The biaxial strain in the (001) plane at which NiPt3Si4 (Pm) reaches a given density

Let us ask at what biaxial strain in the (001) plane the density of NiPt3Si4 (Pm) equals 10.98 g/cm³, allowing a tolerance of 0.02 g/cm³. The answer comes from calculations with PBE, made in VASP. Calculations are available only at the following settings: -2, -1, 0, +1 and +2 %.

Starting at 0 %, we find 10.76 g/cm³.

It helps here to recall that stretching a crystal usually lowers its density. The value obtained so far is too low, so the next run uses -2 %, on the side this indicates, and yields 10.97 g/cm³. That is within the tolerance, and the search stops here.